Using PBEsol in SIESTA, I searched for the biaxial strain in the (001) plane at which the calculated density of SrLaCuO4 (Cmmm) equals 6.61 g/cm³ to within 0.01 g/cm³. Calculations can be carried out only at the following settings: -2.4, -1.6, -0.8 and 0 %.

The first run, at 0 %, gave 6.49 g/cm³. The value obtained so far was too low. Since stretching a crystal usually lowers its density, I chose -0.8 % as the next setting, which gave 6.55 g/cm³. A linear estimate from the last two runs places the target near -1.60 %. I therefore ran at -1.6 %, the closest setting available, and obtained 6.60 g/cm³. This lies within the tolerance around the target of 6.61 g/cm³, so I ended the search after three runs.